### Which of the crystals of space group P-3m1 has the wanted shear modulus

This record follows a search through 10 crystals of space group P-3m1 for a shear modulus of 23 GPa, within 4 GPa. Each candidate is calculated in turn with PET-OMAD-S, using UPET 0.3.1. We already have the mean nearest-neighbour distance of every candidate from earlier calculations. These values are:

\begin{tabular}{lr}
\hline
candidate & mean nearest-neighbour distance (Å) \\
\hline
Al2CdPt & 2.560 \\
Al3RhRu2 & 2.565 \\
MgHg2N2 & 2.300 \\
Cs2RbCl3 & 3.440 \\
ScGaInN3 & 2.208 \\
CuPtSn2 & 2.652 \\
Al3Co2Ir & 2.461 \\
Al3Co2Rh & 2.455 \\
CsAu3Se2 & 2.653 \\
Nb2C & 2.182 \\
\hline
\end{tabular}

For crystals of space group P-3m1, earlier results suggest that a larger mean nearest-neighbour distance usually comes with a lower shear modulus, and the search follows this.

First we calculate Nb2C, which gives 61 GPa.

Since the result exceeds the target, the next choice is Al2CdPt, whose mean nearest-neighbour distance of 2.560 Å is larger. It yields 22 GPa.

The search therefore ends with this crystal.